Target: net spin moment per atom of 2.04 μB, within 0.01 μB, among 8 crystals that contain cobalt. Method WC, program Quantum ESPRESSO, one candidate per run. Relaxation of the structures had been done with r2SCAN in advance.

The density of states near the Fermi level of each candidate, taken from earlier calculations, is listed below.

| candidate | DOS within 0.2 eV of the Fermi level (states/eV per atom) |
|---|---|
| Fe4Co5Ni (P4/mmm) | 0.885 |
| Fe2CoSn (F-43m) | 0.749 |
| InFeCo2 (Heusler) | 0.388 |
| ZnFeCo2 (Heusler) | 0.765 |
| Ba2CoMoO6 (Fm-3m) | 0.442 |
| FeCo2Pb (Heusler) | 1.297 |
| GaFeCo2 (Heusler) | 0.269 |
| Co5Pd (P-3m1) | 1.099 |

Earlier results for crystals that contain cobalt show that those with a higher density of states near the Fermi level mostly have a larger net spin moment per atom. This trend, which holds for crystals that contain cobalt, was used to guide the choice. The search begins with GaFeCo2, which gives 1.25 μB. To raise the value, Fe4Co5Ni is calculated (density of states near the Fermi level 0.885 states/eV per atom, higher): 2.04 μB. With this result the search ends, since this crystal is the one being looked for.